## The biaxial strain in the (10-10) plane needed for a chosen volume per atom in Co4NiSi10 (R-3m)

The question is at which biaxial strain in the (10-10) plane the volume per atom of Co4NiSi10 (R-3m) reaches 12.67 Å³, within 0.02 Å³. We answer it with r2SCAN calculations in the unnamed code. The settings we can actually compute are 0, +0.8, +1.6 and +2.4 %, and no others.

The first calculation is at 0 %, and it gives 12.56 Å³. The current value is too low, and stretching a crystal usually gives it more volume. So the next run uses +0.8 %. The result is 12.68 Å³. This is close enough to 12.67 Å³, within the tolerance. The search ends after two runs. If we interpolate, the exact value 12.67 Å³ falls at roughly +0.733 %.